**Controlling the minimum direct gap of Si2N2O (Cmc2_1) with the strain along [001] under uniaxial stress: a worked exercise**

We want the strain along [001] under uniaxial stress at which Si2N2O (Cmc2_1) has a minimum direct gap of 6.32 eV. A deviation of up to 0.01 eV is acceptable. The calculations use HSE06@PBE in GPAW 26.7.0. The crystal structures were relaxed beforehand with PBE. Only the settings -1, -0.5, 0, +0.5 and +1 % are available for the calculations.

The first run is at -0.5 %. It gives 6.43 eV.

That is too high. A single point does not show the trend. A run at -1 % gives 6.46 eV.

The linear estimate is +1.33 %. Of the available settings, +1 % is nearest. It yields 6.32 eV.

The result agrees with the target 6.32 eV within the tolerance. We stop after three runs.